# A survey of crystals that contain fluorine in pursuit of a target band gap

Here, 14 crystals that contain fluorine are candidates for a band gap of 7.733 eV, with a tolerance of 0.200 eV. Their band gaps are calculated singly with PBE, run in Quantum ESPRESSO, until one fits. The atomic positions and cell shapes come from a prior relaxation at the r2SCAN level.

The candidates are listed below together with their mean atomic mass, which is known beforehand.

| candidate | structure | mean atomic mass (u) |
|---|---|---|
| CaMg3F8 | Pm-3m | 22.08 |
| Cs2InAgF6 | Fm-3m | 60.25 |
| YSF | R-3m | 46.65 |
| CaMgF4 | P4/mmm | 23.40 |
| YSeF | R-3m | 62.29 |
| YOF | R-3m | 41.30 |
| NaBiF4 | R-3m | 51.33 |
| NaF | rock salt | 20.99 |
| TlAsF6 | R-3 | 49.16 |
| Ca3MgF8 | Pm-3m | 24.71 |
| NaSbF6 | Fm-3m | 32.34 |
| Cs2SiF6 | Fm-3m | 45.32 |
| K2PdF4 | P4/mmm | 37.23 |
| CaF2 | Pnma | 26.02 |

For crystals that contain fluorine, earlier work suggests a general tendency: where the mean atomic mass is higher, the band gap is mostly smaller. The search makes use of this. For NaBiF4, the first crystal examined, the result is 4.524 eV. Since the value is too low, the next candidate should have a lower mean atomic mass. CaF2, with 26.02 u, gives 7.781 eV. This crystal is therefore the one sought, and the search ends here.